Finding a crystal with the wanted mean nearest-neighbour distance among crystals of three elements

I was looking for one among 14 crystals of three elements with a mean nearest-neighbour distance of 2.24 Å, to within 0.04 Å. Each candidate was calculated in turn in UPET using PET-OMAD-S. The mean atomic mass of each candidate was already known and is listed below.

| candidate | mean atomic mass (u) |
|---|---|
| Rb5Sr2Bi3 (I4/mmm) | 122.95 |
| ZrHf4N5 (I4/m) | 87.52 |
| Hg2TeSe (I-42d) | 151.94 |
| Nb4C4N (Cm) | 48.19 |
| Ti4Al3Mo (Cm) | 46.05 |
| Cu2TeS (P3m1) | 71.69 |
| Sc4AlN5 (R-3m) | 27.68 |
| ZrHfO4 (Pmmn) | 55.62 |
| Ga2AsP (P2_1/m) | 61.34 |
| YAlN2 (R3m) | 35.98 |
| AlPSe4 (I-4) | 62.31 |
| AgBiTe2 (P4/mmm) | 143.01 |
| Si3GeO8 (C2) | 23.74 |
| BaPbO3 (I4/mcm) | 78.51 |

I relied on a trend seen in earlier results for crystals of three elements: a higher mean atomic mass mostly came with a larger mean nearest-neighbour distance.

My first pick was Hg2TeSe, with a result of 2.71 Å. The result was above the target, so the next candidate needed a lower mean atomic mass. I chose Rb5Sr2Bi3 (122.95 u), which gave 3.66 Å. The step to Rb5Sr2Bi3 led away from the target, against expectation, so the mean atomic mass did not tell the whole story. The search continued. Since the value was too high, I went for Si3GeO8, with a lower mean atomic mass of 23.74 u. It came out at 1.63 Å. A straight line through the last two results put the target at a mean atomic mass of about 53.55 u. Of the crystals left, ZrHfO4 came nearest (55.62 u), and it gave 2.06 Å. From a linear estimate based on the last two results, the target corresponded to a mean atomic mass of roughly 68.97 u. The closest remaining candidate was Cu2TeS, at 71.69 u, which gave 2.32 Å. Joining the last two results with a straight line gave about 66.75 u for the mean atomic mass needed. I picked AlPSe4 (62.31 u), the nearest one left, and got 2.26 Å. The result was within the tolerance, so the search among the crystals ended here after six runs.